# Matching a wanted formation energy within crystals that contain hafnium

Using CP2K with PBE, we calculate the formation energy of 13 crystals that contain hafnium one by one until one comes to -0.39 eV/atom, within 0.09 eV/atom.

Earlier calculations give the mean nearest-neighbour distance of each candidate:

| candidate | structure | mean nearest-neighbour distance (Å) |
|---|---|---|
| HfSiSn2O8 | C2 | 1.816 |
| HfCo2Pt2 | I4/mmm | 2.582 |
| Hf4NbN5 | I4/mmm | 2.226 |
| Hf6C5 | C2/m | 2.243 |
| HfTi2CN2 | Imm2 | 2.153 |
| Hf2TiSi6 | C222 | 2.622 |
| Hf2SiGeO8 | C2/m | 1.889 |
| Hf2TiSi3 | P-3m1 | 2.613 |
| HfTiSe4 | I-4m2 | 2.586 |
| HfWSi2Ge2 | C2 | 2.587 |
| ZrHf2GeO8 | C222 | 1.996 |
| ZrHf3Si2N2 | Pm | 2.310 |
| HfTi2TaSi4 | Pmmm | 2.623 |

In earlier results for crystals that contain hafnium, the mean nearest-neighbour distance and the formation energy mostly rose together, with a larger mean nearest-neighbour distance matching a higher formation energy. This informs which candidate comes next.

The first candidate is ZrHf2GeO8, and its formation energy comes out as -2.98 eV/atom.

Since the value is below the target, we turn to HfTi2TaSi4, with a larger mean nearest-neighbour distance of 2.623 Å. It returns -0.43 eV/atom.

With this, the crystal that was looked for is found.